AlNi2Cu (Pmm2): share of Ni replaced by Rh required for a target density of states near the Fermi level

The share of Ni replaced by Rh is sought at which AlNi2Cu (Pmm2) has a density of states near the Fermi level of 0.815 states/eV per atom, within 0.010 states/eV per atom, using calculations with RPBE in Quantum ESPRESSO 7.5. Structural relaxation had been carried out separately, with PBEsol. Runs could be performed at 0, 25, 50, 75 and 100 % and at no other settings.

At 25 %, the first run yields 0.694 states/eV per atom.

This is too low, and a single run does not show which way to go, so a second run is made at 75 %. It gives 0.813 states/eV per atom.

This lies within the tolerance, and the search ends after two runs.